# Searching crystals of space group Fm-3m for a target mean nearest-neighbour distance

Which of 14 crystals of space group Fm-3m reaches a mean nearest-neighbour distance of 2.80 Å, within 0.07 Å? We answer by computing candidates in turn with LDA in CP2K 2026.2. The table below lists the known mean atomic mass of each candidate.

<table>
<tr><th>candidate</th><th>mean atomic mass (u)</th></tr>
<tr><td>Ca6PbBiN2</td><td>68</td></tr>
<tr><td>Rb2AgSbCl6</td><td>61</td></tr>
<tr><td>Ca3Al</td><td>37</td></tr>
<tr><td>BiF3</td><td>66</td></tr>
<tr><td>Sc6TlSnB2</td><td>61</td></tr>
<tr><td>Rb2BiAsO6</td><td>55</td></tr>
<tr><td>ZrB12</td><td>17</td></tr>
<tr><td>Rb2SnCl6</td><td>56</td></tr>
<tr><td>Co9S8</td><td>46</td></tr>
<tr><td>Mg2FeH6</td><td>12</td></tr>
<tr><td>Cs2AgSbCl6</td><td>71</td></tr>
<tr><td>K2MgZnF6</td><td>28</td></tr>
<tr><td>K3Sb</td><td>60</td></tr>
<tr><td>K2InAgBr6</td><td>78</td></tr>
</table>

Previous results on crystals of space group Fm-3m indicate that the mean nearest-neighbour distance is mostly larger where the mean atomic mass is higher. The search relies on this trend. Our first candidate, K2InAgBr6, yields 2.88 Å. The result is too high. We therefore pick a crystal with a lower mean atomic mass: Cs2AgSbCl6, at 71 u. It gives 2.81 Å. This lies within the tolerance, so this crystal is the one looked for.